## Finding the biaxial strain in the plane normal to [001] that gives W (bcc) a chosen shortest interatomic distance

Calculations with PBE in the unnamed code seek the biaxial strain in the plane normal to [001] at which the shortest interatomic distance of W (bcc) equals 2.728 Å, within 0.001 Å. Calculations are available only at -4.64, -3.42, -3.08, -0.99, 0, +0.94 and +4.55 %.

A first calculation at −0.99 % yields 2.747 Å. The last result was too high. In general, stretching a crystal usually moves its atoms apart. This led to −3.08 % as the next setting, with a result of 2.727 Å. The value is within the tolerance of the target, so the search stopped. Exactly 2.728 Å would lie at about −2.975 %, interpolated between the runs.